For CdHgSeS (P3m1), a maximum zone-centre phonon frequency without LO shift of 259.7 cm⁻¹ is wanted, within 0.6 cm⁻¹. The biaxial strain in the (0001) plane that gives it is found from r2SCAN calculations in VASP. No settings other than -2.4, -1.6, -0.8 and 0 % can be used for the runs.

The search is started at 0 %. The result is 246.5 cm⁻¹.
Too low a value was returned by the first run. That run had been made at an extreme setting. For this reason the remaining candidates all lie on one side, and -0.8 % is taken next. The result is 250.7 cm⁻¹.
The target is placed at about -2.51 % by a straight line through the last two runs. The run at -2.4 %, the nearest setting, gives 259.3 cm⁻¹.
With this, the tolerance is met after three runs. No further runs are made.

The following table shows all runs described so far. Earlier runs are placed first.

```
strain (%)  max. phonon at Γ, no LO shift (cm⁻¹)
0                                          246.5
-0.8                                       250.7
-2.4                                       259.3
```